# Selecting from silicon vacancies in crystals that contain tin by defect formation energy

Exercise: which of 9 silicon vacancies in crystals that contain tin has a defect formation energy of 1.7 eV, within 0.1 eV? The defect formation energy is calculated one candidate at a time with PBE in CP2K. From earlier calculations, the candidates have the following outward shift of the neighbours:

| candidate | crystal structure | defect | mean outward shift of neighbours (Å) |
|---|---|---|---|
| Si5Ge4Sn3 | P3m1 | Si vacancy (site 2 of 5), cell of 35 atoms | -0.48 |
| Si14GeSn | Amm2 | Si vacancy (site 7 of 7), cell of 31 atoms | 0.29 |
| SiSn7 | P-43m | Si vacancy, cell of 31 atoms | -0.50 |
| Si5Ge2SnC4 | Cm | Si vacancy (site 1 of 5), cell of 23 atoms | 0.81 |
| Si4GeSn3 | R3m | Si vacancy (site 3 of 4), cell of 31 atoms | -0.16 |
| Si5Ge4Sn | Imm2 | Si vacancy (site 4 of 5), cell of 49 atoms | -0.61 |
| Si4Ge3Sn | Pm | Si vacancy (site 3 of 4), +0.75% biaxial strain in the (100) plane, cell of 31 atoms | -0.52 |
| Si2Ge3Sn | P3m1 | Si vacancy (site 2 of 2), cell of 23 atoms | -0.17 |
| Si3Ge5Sn2 | R3m | Si vacancy (site 1 of 3), cell of 29 atoms | -0.53 |

For silicon vacancies in crystals that contain tin, earlier results indicate that the defect formation energy is mostly higher where the outward shift of the neighbours is larger. The choice of candidates follows this trend.

Start with the Si vacancy in Si5Ge4Sn3. The result is 0.9 eV. The result is below target, so a larger outward shift of the neighbours is called for. The Si vacancy in Si4GeSn3 has -0.16 Å and comes out at 1.3 eV. A straight line through the last two results puts the target at an outward shift of the neighbours of about 0.16 Å. Of the remaining candidates, the Si vacancy in Si14GeSn comes nearest (0.29 Å). It gives 3.0 eV. After three runs, the interval for outward shift of the neighbours has narrowed to -0.16 Å to 0.29 Å. This follows from the results and from the rule used to choose each candidate. Since no untried candidate lies in the interval, no further run is made. The closest value found was 1.3 eV, obtained for the Si vacancy in Si4GeSn3.